Aim of this series: the strain along [010] under uniaxial stress giving InNi2Bi (Pmn2_1) a density of 10.71 g/cm³ within 0.01 g/cm³, found from runs with PBEsol in VASP 6.6.1. The runs were limited to 0, +1.2, +2.4 and +3.6 %. No other settings were possible.

Started at 0 %. Result: 10.81 g/cm³.
So far the result was too high. It is known that stretching a crystal usually lowers its density. On that basis +1.2 % was chosen next. It gave 10.78 g/cm³.
From a straight line through the last two points, the target lay at about +4.0 %. At +3.6 %, the nearest available setting, the result was 10.70 g/cm³.
Target reached at +3.6 % with 10.70 g/cm³, after three runs.

Runs, in the order made:

```
strain (%)  density (g/cm³)
0                     10.81
1.2                   10.78
3.6                   10.70
```